Finding the biaxial strain in the (0001) plane that gives Pt (hcp) a chosen minimum optical phonon frequency

This section searches for the biaxial strain in the (0001) plane that gives Pt (hcp) a minimum optical phonon frequency of 61.6 cm⁻¹, within 0.6 cm⁻¹, using EAM in LAMMPS. Runs are limited to 0, +1.5, +3 and +4.5 %, and no other setting can be chosen.

Our first setting is 0 %. The result is 56.7 cm⁻¹.
With the first result too low and the first setting already at the edge of the range, there is only one direction left to search. Running +3 % next gives 63.1 cm⁻¹.
The runs at 0 % and +3 % fall on either side of the target. At +1.5 %, which lies between them, the result is 60.3 cm⁻¹.
At this point the search has run out of settings to try. The results for +1.5 % and +3 %, which sit next to each other, lie on either side of 61.6 cm⁻¹, but both fall outside the tolerance. We report +1.5 % as the closest, with 60.3 cm⁻¹, and note that linear interpolation would place the target near +2.2 %.